Choosing the biaxial strain in the (10-10) plane that gives SiGe (P-6m2) its target maximum zone-centre phonon frequency without LO shift

The maximum zone-centre phonon frequency without LO shift of SiGe (P-6m2) is to be brought to 415 cm⁻¹, within 1 cm⁻¹, by choosing the biaxial strain in the (10-10) plane. Each run is a GFN1-xTB calculation in tblite. Only 0, +0.8, +1.6 and +2.4 % may be used as settings for the runs.

We start at +0.8 % and obtain 429 cm⁻¹. The value is above the target. With a single run the direction is unknown, so we try 0 %, which gives 435 cm⁻¹. A straight line through the two latest results meets the target near +2.67 %, so the next run is at +2.4 %: 415 cm⁻¹. Result: +2.4 % gives 415 cm⁻¹, which meets the target. Three runs were needed in all.